## Finding a target electron affinity among films with (100) faces

Among 13 films with (100) faces, which one comes to an electron affinity of 5.093 eV, within 0.100 eV? To find out, vdW-DF-cx calculations are run in SIESTA 5.4.2, one crystal at a time. Structural relaxation was done first, with PBE, and the calculations here were run on the resulting structures. For each candidate, the band gap is already available from earlier work. The table lists them.

```
candidate        crystal structure             film  band gap (eV)
HfO2(100)                 P4_2/nmc           14.4 Å            3.9
In3SbAsP(100)                 Imm2            4.4 Å            1.0
Pb5Te4Se(100)                 C2/m            6.6 Å            0.6
Al4InSb5(100)                 Imm2            8.9 Å            0.9
Mg4ZnS5(100)                  C2/m           10.6 Å            1.3
ZrTiO4(100)                P-42_1m            9.5 Å            2.9
SiGe(100)                     Pmma  5.9 Å, H-capped            1.7
In3AsP2(100)                 I-4m2            4.3 Å            1.7
In4SeS5(100)                    C2            9.7 Å            0.8
GeSnO4(100)                   Cmmm            9.8 Å            0.5
BaClF(100)                  P4/nmm           11.1 Å            5.6
KMgSb(100)                  P4/nmm           14.5 Å            1.1
AlGa2SbAs2(100)              I-4m2            4.2 Å            1.1
```

Earlier results for films with (100) faces show that those with a larger band gap mostly have a smaller electron affinity. This guides the choice of the next candidate. The first candidate is Mg4ZnS5(100), with an electron affinity of 3.534 eV. The value falls short, so the next choice is GeSnO4(100), with a smaller band gap of 0.5 eV. It comes out at 7.228 eV. A linear estimate through the last two points gives a band gap of about 1.0 eV. The remaining crystal closest to that is In3SbAsP(100), at 1.0 eV. It comes out at 3.683 eV. Through the last two results a straight line suggests a band gap near 0.8 eV. In4SeS5(100), at 0.8 eV, is the nearest of the remaining candidates and gives 5.122 eV. In4SeS5(100) meets the target with 5.122 eV, after four runs.